A crystal with a chosen minimum direct gap, picked from crystals of space group I-42m

This entry searches 14 crystals of space group I-42m for one with a minimum direct gap of 1.5 eV, within 0.1 eV. Candidates are calculated one by one with HSE06 in VASP 6.6.1. For every candidate, the mean atomic mass is already known. It is listed below.

| candidate | mean atomic mass (u) |
|---|---|
| Mg2ScCuS4 | 36 |
| CdCu2SiTe4 | 97 |
| Li2AgPSe4 | 59 |
| ZnCu2GeSe4 | 73 |
| In4GeSb2Te | 113 |
| AlCd2AgTe4 | 109 |
| Ga2CdSiAs4 | 72 |
| LiMg2AlSe4 | 50 |
| Mg2AlAgSe4 | 62 |
| Li3PO4 | 14 |
| Al2CuAgTe4 | 92 |
| Li3BiO4 | 37 |
| GaInAg2S4 | 66 |
| InCd2AuSe4 | 107 |

For crystals of space group I-42m, earlier results indicate that the minimum direct gap is mostly smaller where the mean atomic mass is higher. The search uses this to decide which candidate to try.

Starting with InCd2AuSe4 gives a minimum direct gap of 0.6 eV.

That is too low. So the next candidate has a lower mean atomic mass: Al2CuAgTe4, with 92 u. It gives 1.5 eV.

That matches 1.5 eV. Search done after two runs.